# Tuning the volume per atom of Bi2Te2Se (R-3m) by biaxial strain in the (0001) plane

To establish the biaxial strain in the (0001) plane at which the volume per atom of Bi2Te2Se (R-3m) equaled 30.3 Å³ to within 0.1 Å³, a series of LDA calculations was run in SIESTA 5.4.2. Only the settings -4.5, -3, -1.5 and 0 % were available for the calculations.

The starting point was 0 %, with a result of 31.5 Å³. The result was too high, so the next setting was taken on the side indicated by the relation that stretching a crystal usually gives it more volume. −3 % was then calculated, giving 30.7 Å³. Drawing a straight line through the last two points gave an estimate of about −4.5 %. The nearest available setting was −4.5 %, which gave 30.3 Å³. This met the target of 30.3 Å³ within the tolerance, completing the search after three runs.